Finding the biaxial strain in the (0001) plane that gives Zn4CdSeS4 (R3m) the wanted density

I want to find the biaxial strain in the (0001) plane at which Zn4CdSeS4 (R3m) has a density of 4.438 g/cm³, to within 0.007 g/cm³. The runs use PET-MAD-S 1.6 in UPET. The setup allows runs at -0.75, 0, +0.75 and +1.5 %, with no settings in between or beyond these.

At 0 % the result is 4.534 g/cm³.
So far the result is too high. It is known that stretching a crystal usually lowers its density. That points to +1.5 % as the next setting, and it gives 4.443 g/cm³.
That is close enough to the target of 4.438 g/cm³, and the search stops after two runs.